The question considered is which biaxial strain in the (0001) plane brings the volume per atom of SiGe3Sn4 (P3m1) to 28.75 Å³, with a tolerance of 0.10 Å³. It is answered by PBEsol calculations in GPAW 26.7.0. Results exist for the settings -1.5, 0, +1.5 and +3 % only. Intermediate settings were not computed.

At 0 %, the initial calculation yields 28.05 Å³.

As stretching a crystal usually gives it more volume, and the value obtained so far was too low, the search continued with +1.5 %. The result was 28.70 Å³. This value lies within the tolerance of the target, and the search stops after two runs.